The aim is to find the biaxial strain in the (0001) plane at which ScVAs2 (R-3m) has a maximum atomic spin moment of 1.550 μB, to within 0.009 μB. Calculations were carried out with PBEsol in VASP 6.6.1. Only the following settings can be computed: -1.6, -0.8, 0, +0.8 and +1.6 %.

The value obtained at +1.6 %, the starting point, is 1.635 μB. With the first run at the outermost setting and its value too high, only settings on the opposite side are left to consider. The next run, at +0.8 %, gives 1.593 μB. A linear estimate from the last two results places the target near −0.02 %, so the next run is made at 0 %, yielding 1.552 μB. As this lies within the tolerance around the target value, 1.550 μB, the search stops here after three runs.